Among 10 crystals of space group Pnma, we look for a volume per atom of 12.0 Å³, give or take 0.7 Å³. The candidates are calculated one after another using PBE in the unnamed plane-wave code. Below, each candidate is listed with its mean atomic mass, which we already know.

```
candidate  mean atomic mass (u)
PtGe                     133.86
Rh2Ge                     92.82
AlN                       20.49
GaSi                      48.90
NiSi                      43.39
Y3Ir                     114.73
Cl                        35.45
CrO2                      28.00
BN                        12.41
ZrGe                      81.93
```

Among crystals of space group Pnma, a higher mean atomic mass has mostly gone with a larger volume per atom in earlier results, which helps us decide what to try.

For BN, the first candidate, we obtain 6.8 Å³. Since the result is below the target, we pick a crystal with a higher mean atomic mass, namely NiSi (43.39 u). It gives 12.2 Å³. That meets the target of 12.0 Å³, and this crystal is the one we were after.